Here the biaxial strain in the (0001) plane is varied until the mean nearest-neighbour distance of NbMoCN (P3m1) lies within 0.002 Å of 2.197 Å. Every run uses PBE and the program Quantum ESPRESSO. The calculations can be carried out only at the following settings: -2.4, -1.2, 0, +1.2 and +2.4 %.

The first run, at 0 %, gives 2.206 Å.

Our value is too high at this stage. Since stretching a crystal usually moves its atoms apart, the next setting to try is −1.2 %, and it gives 2.196 Å.

This meets the target of 2.197 Å within the tolerance, and the search ends after two runs.